# Searching among films with (110) faces for a crystal with a given ionisation energy

Here I look among 13 films with (110) faces for one with an ionisation energy of 5.18 eV within 0.06 eV, calculating each candidate in turn with PBEsol in GPAW 26.7.0. I start from the mean nearest-neighbour distances found in earlier calculations, listed here for each candidate.

```
candidate     crystal structure                    film  mean nearest-neighbour distance (Å)
GaAlAs2(110)             Pmn2_1                   3.6 Å                               2.4369
PbS(110)              rock salt                  12.5 Å                               2.7452
ZnSe(110)           zinc blende                  12.0 Å                               2.4037
Na3Bi(110)                Fm-3m                   5.4 Å                               3.1355
CdTe(110)           zinc blende                  11.6 Å                               2.7667
CaTe(110)             rock salt                  20.0 Å                               3.1059
CdSnAs2(110)              I-42d                   6.5 Å                               2.5944
HfSnS4(110)                Imma                   7.7 Å                               2.4413
LiGaSe2(110)              I-42d                   6.2 Å                               2.3895
Cd2TeSe(110)                  –  9 Å, Te at the surface                               2.6270
InAs(110)           zinc blende                  10.7 Å                               2.6192
BaTe(110)             rock salt                   4.9 Å                               3.2851
AlN(110)              rock salt                  21.5 Å                               1.9961
```

Earlier results for films with (110) faces show that those with a larger mean nearest-neighbour distance mostly have a lower ionisation energy. I use this to choose the next candidate.

For LiGaSe2(110), my first candidate, I obtain 5.93 eV.

To bring the value down I need a larger mean nearest-neighbour distance, so I calculate CdTe(110) (2.7667 Å) and find 5.23 eV.

That matches the target of 5.18 eV within the tolerance, so I stop here.